**Screening of crystals of the Cu3Au type that contain gold for a chosen shear modulus**

Using LAMMPS with EAM, the shear modulus was computed candidate by candidate to find which of 15 crystals of the Cu3Au type that contain gold comes to 37.5 GPa within 1.0 GPa.

Listed below is the mean nearest-neighbour distance for each candidate, as known from earlier calculations.

\begin{tabular}{lr}
\hline
candidate & mean nearest-neighbour distance (Å) \\
\hline
MgAu3 & 2.9196 \\
CoAu3 & 2.7983 \\
Ni3Au & 2.5963 \\
CuAu3 & 2.7868 \\
NiAu3 & 2.8041 \\
Fe3Au & 2.6348 \\
AuPd3 & 2.7849 \\
Co3Au & 2.6129 \\
FeAu3 & 2.7990 \\
AgAu3 & 2.8749 \\
Cu3Au & 2.6517 \\
AlAu3 & 2.8841 \\
Ag3Au & 2.8756 \\
Au3Pb & 3.0502 \\
Au3Pd & 2.8513 \\
\hline
\end{tabular}

Earlier results for crystals of the Cu3Au type that contain gold show that those with a larger mean nearest-neighbour distance mostly have a lower shear modulus. This trend guided the choice of candidates.

To begin, MgAu3 is taken, giving a shear modulus of 27.5 GPa. Below target. Next is CuAu3, chosen for its smaller mean nearest-neighbour distance (2.7868 Å), with the result 37.8 GPa. The search thus ends with this crystal, which meets the target within the tolerance.